To find the biaxial strain in the (0001) plane at which TiCrO3 (R32) attains a volume per atom of 10.15 Å³, within 0.01 Å³, we performed a series of PBE calculations with Quantum ESPRESSO. Since runs are possible only at 0, +1, +2 and +3 %, the answer is restricted to these values.

The search started from +1 %, which gives a value of 10.25 Å³. It is known that stretching a crystal usually gives it more volume. As the current result was too high, this pointed to 0 % as the next setting, and the run there gave 10.15 Å³. The result is thus within the tolerance, and the search concluded after two runs in total.